Here, 16 crystals of space group I4/mcm are candidates, and the task is to find one whose volume per atom is 21.0 Å³, within 0.9 Å³. Volume per atom is calculated for each in turn with PET-OMat-S in UPET. The mean atomic mass of each candidate is already known and is listed below.

| candidate | mean atomic mass (u) |
|---|---|
| BePbS2 | 70.1 |
| CsSn2Cl5 | 68.4 |
| Ti5Si3 | 40.4 |
| Ta2Be | 123.6 |
| Ta2B | 124.2 |
| Cr5SiB2 | 38.7 |
| PtPb2 | 203.2 |
| CrFe4SiB2 | 40.6 |
| LaAlO3 | 42.8 |
| Ta2Pt | 185.7 |
| SrRuO3 | 47.3 |
| MnCdO3 | 43.1 |
| KSn2Br5 | 84.5 |
| Al3Mo5 | 70.1 |
| Mn2B | 40.2 |
| Mn2P | 46.9 |

In earlier results for crystals of space group I4/mcm, crystals with a higher mean atomic mass mostly show a larger volume per atom, and the candidates are chosen accordingly.

1. Ta2B is the first candidate. Its volume per atom is 13.8 Å³.
2. Ta2Pt follows, as its mean atomic mass of 185.7 u is higher and the last result was too low. The result is 17.7 Å³.
3. Since the result is too low, PtPb2 is chosen for its higher mean atomic mass (203.2 u). It gives 24.5 Å³.

Across three runs, the search did not find the wanted crystal. Going by the results and the guiding rule, its mean atomic mass ought to be between 185.7 u and 203.2 u. None of the untried candidates is in that range. The closest result came from Ta2Pt, at 17.7 Å³.